Finding the share of Ge replaced by C that gives Si5Ge3 (Amm2) a target volume per atom

We search for the share of Ge replaced by C that sets the volume per atom of Si5Ge3 (Amm2) to 12.4 Å³ within 0.4 Å³. Each run uses PBEsol in GPAW. Calculations are available only at 0, 33.3, 66.7 and 100 %.

We begin with 0 %, which gives 21.1 Å³. A value that is too high results from the first, extreme setting. Only the settings on one side stay in play. 33.3 % follows and gives 17.9 Å³. A straight line through the last two runs reaches the target near 91 %. The nearest available setting is 100 %. It gives 12.4 Å³. This agrees with the target within the tolerance, and the search ends.